Finding the share of O replaced by Se at which GeO2 (P3_121) reaches a target maximum zone-centre vibration frequency

We look for the share of O replaced by Se that brings the maximum zone-centre vibration frequency of GeO2 (P3_121) to 878.5 cm⁻¹ (tolerance 30.0 cm⁻¹), calculating with SevenNet-0 in SevenNet 0.13.0. Only a fixed set of settings can be run here: 0, 66.7, 83.3 and 100 %.

The first run, at 100 %, gives 252.3 cm⁻¹. We started at the end of the range, and the result came out too low. That leaves settings on one side only. Next is 83.3 %, which gives 673.2 cm⁻¹. The direction is right but the step was too short. Going further, to 0 %, gives 876.2 cm⁻¹. With 876.2 cm⁻¹ at 0 %, the target is met after three runs.